# Selecting among crystals of space group R3 by their formation energy

The question here is which of 11 crystals of space group R3 has a formation energy of -0.781 eV/atom to within 0.090 eV/atom. We calculate the formation energy candidate by candidate with PBEsol, using GPAW.

The mean nearest-neighbour distance of each candidate is known from earlier calculations and is listed below.

```json
[
  {"candidate": "TiAl2BiO6", "mean nearest-neighbour distance (Å)": 1.9518},
  {"candidate": "Ti2MnPbO6", "mean nearest-neighbour distance (Å)": 1.9652},
  {"candidate": "Co8Si7Ge", "mean nearest-neighbour distance (Å)": 2.3072},
  {"candidate": "YScAl2O6", "mean nearest-neighbour distance (Å)": 1.9745},
  {"candidate": "Cd3Au9SnPb2", "mean nearest-neighbour distance (Å)": 2.7827},
  {"candidate": "AlGa3O6", "mean nearest-neighbour distance (Å)": 1.9283},
  {"candidate": "ZnCdSi2O6", "mean nearest-neighbour distance (Å)": 1.8464},
  {"candidate": "MgTi2CdO6", "mean nearest-neighbour distance (Å)": 1.9157},
  {"candidate": "Zn3SeS2", "mean nearest-neighbour distance (Å)": 2.3369},
  {"candidate": "MnRu3Ge4", "mean nearest-neighbour distance (Å)": 2.4393},
  {"candidate": "Al4NiCu3", "mean nearest-neighbour distance (Å)": 2.4500}
]
```

In earlier results for crystals of space group R3, candidates with a larger mean nearest-neighbour distance mostly also had a higher formation energy, so we let the mean nearest-neighbour distance steer the search.

1. The search starts with TiAl2BiO6, which gives -2.448 eV/atom.
2. The value lies below the target, so we move to MnRu3Ge4, whose larger mean nearest-neighbour distance of 2.4393 Å should help. It gives -0.278 eV/atom.
3. From a linear estimate based on the last two results, the target corresponds to a mean nearest-neighbour distance near 2.3263 Å. The closest remaining candidate is Zn3SeS2 (2.3369 Å), which yields -0.765 eV/atom.

That result lies within the tolerance, which makes this crystal the one sought. The search took three runs in total.